# Finding the share of Bi replaced by Sb at which ZrCoBi (half-Heusler) reaches a set density

Question: at which share of Bi replaced by Sb does the density of ZrCoBi (half-Heusler) reach 8.5 g/cm³, within 0.1 g/cm³? I answer it with PET-OMat-S calculations in UPET. The settings available to me are 0, 25, 50, 75 and 100 %, and no others.

Starting point: 100 %, giving 8.0 g/cm³.

The first run already sat at an end of the available settings and gave a value that is too low. Only one direction is left to try. I took 50 %, which gives 9.0 g/cm³.

Taking the last two points as a straight line puts the target at roughly 75 %, so I go to 75 %, the nearest setting. It gives 8.5 g/cm³.

That is within the tolerance, so I stop here after three runs.

Table of all runs so far, in the order made:

```
share replaced (%)  density (g/cm³)
100                             8.0
50                              9.0
75                              8.5
```